### Search over biaxial strain in the (110) plane for a set volume per atom of GeSn (zinc blende)

The volume per atom of GeSn (zinc blende) should come to 27.410 Å³ (tolerance 0.040 Å³). The biaxial strain in the (110) plane is varied, and each setting is calculated with LDA in GPAW. The available settings are -2.25, -1.5, -0.75 and 0 %, and no others can be run.

At 0 % the result is 27.666 Å³.

So far the value is too high. Known from physics: stretching a crystal usually gives it more volume. Next run uses -1.5 % and gives 27.128 Å³.

On a linear estimate the target lies at about -0.71 %. The closest setting that can be run is -0.75 %: 27.391 Å³.

Close enough to 27.410 Å³. Stopped after three runs.

In the order they were carried out, the runs were as follows.

```
strain (%)	volume per atom (Å³)
0	27.666
-1.5	27.128
-0.75	27.391
```